# Picking one of the crystals that contain tellurium by its density

Among 11 crystals that contain tellurium, one with a density of 4.9 g/cm³ is wanted. Results within 0.1 g/cm³ count as a match. The density comes from PBE calculations in the unnamed plane-wave code, done for one candidate after another. The following table gives the mean atomic mass of each candidate, which is already known.

| candidate | mean atomic mass (u) |
|---|---|
| CaTi2PbTeO5 (Amm2) | 55.06 |
| In2Te2S (Cm) | 103.38 |
| AlAuTe2 (R-3m) | 119.79 |
| Sr2NiTeO6 (P4/mbm) | 45.75 |
| HgPb2Te2Se (P-3m1) | 158.19 |
| AlGaAg2Te4 (I-4) | 102.86 |
| SnPb3TeSe3 (Cm) | 138.10 |
| SrZrAg2Te4 (Cmm2) | 113.12 |
| Na4ZnTe2Cl2 (I4/mmm) | 53.72 |
| InBiTeS2 (Imm2) | 103.10 |
| Ta4InTe4Se4 (F-43m) | 128.07 |

We use a trend to guide the search. For crystals that contain tellurium, earlier results link a higher mean atomic mass to a higher density in most cases. The search begins with SnPb3TeSe3. Its density is 7.3 g/cm³. The value lies above the target. A crystal with a lower mean atomic mass is therefore next. This is InBiTeS2, at 103.10 u. The result is 4.4 g/cm³. A straight line through the last two results puts the target at a mean atomic mass of about 109.13 u. Of the remaining candidates, SrZrAg2Te4 comes nearest, with 113.12 u. It gives 5.7 g/cm³. I drew a straight line through the last two results. It meets the target at a mean atomic mass of roughly 106.95 u. In2Te2S is nearest to this, with 103.38 u, and gives 4.9 g/cm³. The target of 4.9 g/cm³ is met within the tolerance. The search over crystals took four runs.